**Finding a wanted ionisation energy within films with (010) faces**

The target was an ionisation energy of 7.2 eV, within 0.1 eV, among 9 films with (010) faces. Calculations used PBEsol in Quantum ESPRESSO, one candidate at a time.

Each candidate's mean nearest-neighbour distance, as obtained in earlier calculations, is given in the following table.

\begin{tabular}{lrrr}
\hline
candidate & crystal structure & film & mean nearest-neighbour distance (Å) \\
\hline
ZrS2(010) & P2\_1/c & 12.7 Å & 2.4677 \\
Y2Sc2InN5(010) & Immm & 9.3 Å & 2.2388 \\
TaVO5(010) & P2\_1/m & 9.3 Å & 1.7909 \\
ZrTiO4(010) & P2/c & 11.0 Å & 1.9114 \\
LaYSc2O6(010) & Cm & 5.2 Å & 2.0299 \\
Ti2N2O(010) & Cc & 10.2 Å & 1.8723 \\
Al2SiGeO7(010) & Cm & 7.9 Å & 1.7221 \\
CaZnF4(010) & Cmmm & 7.1 Å & 2.0551 \\
AgPS3(010) & C2/m & 10.1 Å & 2.1203 \\
\hline
\end{tabular}

For films with (010) faces, earlier results indicated that the ionisation energy was mostly lower when the mean nearest-neighbour distance was larger. Candidates were picked on that basis.

The search began with AgPS3(010), which gave 5.4 eV. Too low. A smaller mean nearest-neighbour distance was sought, and Ti2N2O(010), at 1.8723 Å, gave 6.4 eV. The result lay below the target. The next candidate, Al2SiGeO7(010), had a smaller mean nearest-neighbour distance (1.7221 Å) and gave 7.4 eV. A straight line through the two latest results set the target near a mean nearest-neighbour distance of 1.7521 Å, so TaVO5(010), at 1.7909 Å, was calculated next. It gave 6.4 eV. The search ended without a match. Based on the results so far and the rule that guided the search, the wanted crystal was expected to have a mean nearest-neighbour distance between 1.7221 Å and 1.7909 Å, but no untried candidate fell in that range. The closest result was that of Al2SiGeO7(010), at 7.4 eV.